On the biaxial strain in the (001) plane required for a given in-plane stress of Ta2Nb2V2C5N (Pm)

The aim is to find the biaxial strain in the (001) plane at which the in-plane stress of Ta2Nb2V2C5N (Pm) equals -7.0 GPa, within a tolerance of 0.9 GPa. The calculations use PET-OMat-S in UPET. The set of settings at which calculations were possible is limited to -2, -1, +1 and +2 %.

A first run is made at -1 %, giving -4.1 GPa.

Given that the present result is too high, and given that more stretching needs more tensile stress, the appropriate next setting is -2 %. It gives -8.6 GPa. The search ends without a suitable setting. Although -7.0 GPa lies between the results for -2 % and -1 %, which are adjacent among the available settings, both fall outside the tolerance. Of these, -2 % comes closest, giving -8.6 GPa, and a straight line between the two results would reach the target near -1.6 %.